At which share of Ru replaced by Ag does the lattice parameter a of TiAlRu2 (P4/mmm) come to 3.041 Å, within 0.002 Å? Runs with r2SCAN in the unnamed code were made to find out. The set of settings was fixed in advance at 0, 6.25, 12.5 and 25 %, so runs could be made at these values only.

At 12.5 %, the first run gave 3.055 Å. The value was too high. With only one run, the direction was unknown, so a second run followed at 25 %, giving 3.068 Å.

This moved away from the target, so the search turned to the other side, at 6.25 %, which gave 3.040 Å. The result fell within the tolerance, and no further runs were needed.